The minimum direct gap across crystals of four elements and a match to the target

To find which of 10 crystals of four elements has a minimum direct gap within 0.1 eV of 0.4 eV, I calculated the candidates in turn with HSE06+D3(BJ)-ATM, using the unnamed plane-wave code. I should mention that the geometries were relaxed beforehand with PBE. I already had the mean atomic mass for all of them:

```
candidate   structure  mean atomic mass (u)
MgZn2Cd2S5        R3m                    54
HfPtSe2S2        Imm2                    99
InGaZnO4          R3m                    45
Y2ScGaN4         R-3m                    44
AlGa4In3N8         Pm                    48
Zn3CdSe2S2       P3m1                    66
K2LuAgCl6       Fm-3m                    57
LaTaP2Cl2        R-3m                    75
GaCuSeS            Cc                    61
Y2ScInN4         R-3m                    49
```

From what we already know about crystals of four elements, a smaller minimum direct gap usually comes with a higher mean atomic mass. That guided the next pick.

I began with InGaZnO4 and found a minimum direct gap of 2.8 eV. Too high. Next I took LaTaP2Cl2, whose mean atomic mass is higher (75 u), and got 0.3 eV. That makes this the crystal I was after, matching 0.4 eV closely enough.